# Finding a crystal of chosen transverse speed of sound among crystals of four elements

Calculations with PET-MAD-S 1.6+D3(BJ) in UPET are run on one candidate at a time to find which of 15 crystals of four elements has a transverse speed of sound of 2.297 km/s, within 0.100 km/s. The table sets out the mean nearest-neighbour distance of every candidate, as known from earlier calculations.

| candidate | mean nearest-neighbour distance (Å) |
|---|---|
| YSc2InN4 (R-3m) | 2.2857 |
| Mg2Cd4TeS5 (P3m1) | 2.5086 |
| Mg2HgTe2Se (Imm2) | 2.7007 |
| ZnAlBS4 (I-4) | 2.0337 |
| BaCaNCl (R3m) | 2.6633 |
| In2Ag2TeSe3 (C2) | 2.6285 |
| YSc2GaN4 (P2/m) | 2.2076 |
| Al2Ga2InSb5 (Cm) | 2.6638 |
| Hf3SiGe2N8 (Pm) | 1.8632 |
| Zr3HfSi4S4 (I4mm) | 2.5938 |
| In3CuP2Te2 (P-4m2) | 2.5553 |
| YSc3Al4N8 (R-3m) | 2.1086 |
| Cu2AgPSe4 (I-42m) | 2.3351 |
| AlGaAg2S4 (I-4) | 2.3285 |
| Zn2GeSe2S2 (Fmm2) | 2.2960 |

Earlier results suggest that, within crystals of four elements, the transverse speed of sound is mostly lower where the mean nearest-neighbour distance is larger. This informs the next choice.

First comes YSc3Al4N8. Its transverse speed of sound is 5.946 km/s. As the value is above the target, Mg2HgTe2Se is chosen next for its larger mean nearest-neighbour distance of 2.7007 Å. It yields 1.586 km/s. A linear estimate from the last two results places the target near a mean nearest-neighbour distance of 2.6041 Å. The closest remaining candidate is Zr3HfSi4S4, at 2.5938 Å, which gives 3.909 km/s. A straight line through the last two results puts the target at a mean nearest-neighbour distance of about 2.6680 Å. Of those left, Al2Ga2InSb5 comes nearest (2.6638 Å) and gives 2.247 km/s. That matches the target of 2.297 km/s within the tolerance, so this is the crystal looked for, found after four runs.